Screening films that contain germanium by work function

We want to find, among 14 films that contain germanium, one with a work function of 4.49 eV give or take 0.03 eV. Each candidate is calculated in turn using GPAW 26.7.0 with PBE. The table below lists the mean nearest-neighbour distance of each candidate, taken from earlier calculations.

\begin{tabular}{lrrr}
\hline
candidate & crystal structure & film & mean nearest-neighbour distance (Å) \\
\hline
TiTaSiGe(010) & Cm & 7.1 Å & 2.5206 \\
Si2GeC(11-20) & P3m1 & 5.3 Å & 1.9999 \\
CoIrSiGe(001) & P2\_1 & 4.8 Å & 2.3970 \\
Ni2SiGe(100) & P2\_1 & 4.7 Å & 2.3511 \\
Si2Ge2SnC(100) & Imm2 & 7.7 Å & 2.0983 \\
NiGe(001) & Pnma & 11.7 Å & 2.3612 \\
NiPtSiGe(010) & Pmc2\_1 & 6.0 Å & 2.3532 \\
LaRhGe3(100) & I4mm & 8.9 Å & 2.5989 \\
WSiGe(110) & I4mm & 4.6 Å & 2.5411 \\
Ge3C(11-20) & R3m & 5.5 Å & 2.1129 \\
W3Si4Ge2(010) & Fmm2 & 20.8 Å & 2.5888 \\
NiSiGe(110) & half-Heusler & 7.9 Å & 2.3813 \\
PtGe(010) & Pnma & 5.6 Å & 2.4908 \\
TiSiGe(001) & C2/c & 8.7 Å & 2.5375 \\
\hline
\end{tabular}

Previous results for films that contain germanium show work function mostly decreasing as mean nearest-neighbour distance increases, so the candidates are chosen with that in mind.

1. To begin, we calculate W3Si4Ge2(010) and obtain 4.32 eV.
2. That is too low, so we move to a crystal with a smaller mean nearest-neighbour distance: PtGe(010), at 2.4908 Å. It gives 4.67 eV.
3. Drawing a straight line through the two latest results, we expect the target near a mean nearest-neighbour distance of 2.5412 Å. The closest remaining candidate is WSiGe(110) (2.5411 Å), which gives 4.49 eV.

Since the value is within the tolerance, this is the crystal the search was meant to find.